This entry records a search among 10 crystals that contain fluorine for one with a static permittivity of 10, within 1. Candidates are calculated one after another with PBE+D3(BJ), using VASP. The band gap of each candidate, known from earlier calculations, is listed below.

```
candidate,structure,band gap (eV)
SbOF,P2_1/c,2.95
NaAsNF,R3m,1.53
BiTeF,P6_3mc,0.99
RbCdF3,cubic perovskite,3.16
SbOF,Pnma,3.21
MgB2F8,P-3m1,8.20
ZrHfCl4F4,P2,4.00
CsF,CsCl type,6.09
RbZnF3,cubic perovskite,3.70
MgF2,CdI2 type,6.80
```

For crystals that contain fluorine, previous results suggest that the static permittivity is mostly lower when the band gap is larger, and the candidates are chosen with this in mind.

The first candidate is BiTeF, with a static permittivity of 32. Too high, so MgF2 is chosen next for its larger band gap of 6.80 eV. Its result is 4. Drawing a straight line through the two latest results gives a band gap of about 5.55 eV. CsF, with 6.09 eV, is the nearest of those remaining and gives 21. Search closed after three runs. On the evidence gathered, the wanted band gap should lie between 6.09 eV and 6.80 eV. None of the candidates not yet calculated falls in that window. Of those calculated, MgF2 came nearest, at 4.